Finding the biaxial strain in the (100) plane that gives FeHO2 (Pmn2_1) the volume per atom we want

So, for FeHO2 (Pmn2_1): which biaxial strain in the (100) plane brings its volume per atom to 6.74 Å³, to within 0.01 Å³? We'll work it out with PBEsol, using Quantum ESPRESSO 7.5. We can only run it at -1.5, -1, -0.5 and 0 %, so those are the settings to pick from.

At -0.5 %, the result is 6.79 Å³. So far the result is too high. The physics helps here: stretching a crystal usually gives it more volume. Following that, we pick -1.5 %, which comes out at 6.74 Å³. That lands inside the tolerance around the target of 6.74 Å³, so we stop.